## Identification of a crystal with a given band gap from among crystals that contain silicon

Using PBE in CP2K, the band gap is calculated for one candidate after another, in order to find which of 10 crystals that contain silicon reaches 4.8 eV within 0.1 eV. Before these calculations, the structures were relaxed with PBEsol. The mean atomic mass is known for every candidate and is given in the following table.

```
candidate             mean atomic mass (u)
Si3SnO8 (Cmmm)                          28
CoNiIrSi6 (Imm2)                        53
Co2NiRuSi8 (Pmmm)                       42
Zn2SiO4 (Pbam)                          32
Li4SiSnP4 (Amm2)                        30
Si3GeC2 (Imm2)                          30
Pd2Si (antifluorite)                    80
ZrSi3O8 (P3m1)                          25
ZrSiO4 (Pmn2_1)                         31
SiGeSnPbO8 (Imm2)                       46
```

Among crystals that contain silicon, the band gap has in earlier results mostly fallen as the mean atomic mass rises, and the search is guided accordingly.

Starting with SiGeSnPbO8, the calculated band gap is 0.4 eV.

The value is too low. Taking ZrSi3O8 next, whose mean atomic mass is 25 u and thus lower, gives 4.7 eV.

The search is thus complete: this crystal meets the requirement within the tolerance.